Finding the biaxial strain in the (001) plane that gives Ge (diamond) a desired volume per atom

We ask at which biaxial strain in the (001) plane the volume per atom of Ge (diamond) reaches 22.60 Å³, within 0.04 Å³, and answer this with PBEsol calculations in VASP. Runs are available at -1.5, -0.75, 0, +0.75 and +1.5 % and at no other settings.

The first run, at 0 %, gives 22.82 Å³. The value so far is too high. Since stretching a crystal usually gives it more volume, the next run moved to -0.75 %, which gave 22.60 Å³. That result lies within the tolerance, and no further runs were needed. The search took two runs in total.